Finding the strain along [110] under uniaxial stress that gives SnO2 (Fd-3m) a chosen mean nearest-neighbour distance

What strain along [110] under uniaxial stress brings the mean nearest-neighbour distance of SnO2 (Fd-3m) to 2.0910 Å? We accept anything within 0.0007 Å and find it with HSE06 calculations in VASP. Keep in mind that runs are possible only at -3.6, -2.4, -1.2 and 0 %, and at no other setting.

First we try -3.6 %. The result is 2.0761 Å.

Here the physics tells us where to go: stretching a crystal usually moves its atoms apart. Our value is too low, so we step to -2.4 % and get 2.0806 Å.

A straight line through the two most recent points crosses the target at about +0.4 %. Running at the nearest setting, 0 %, gives 2.0906 Å.

That is within the tolerance, and the search stops after three runs.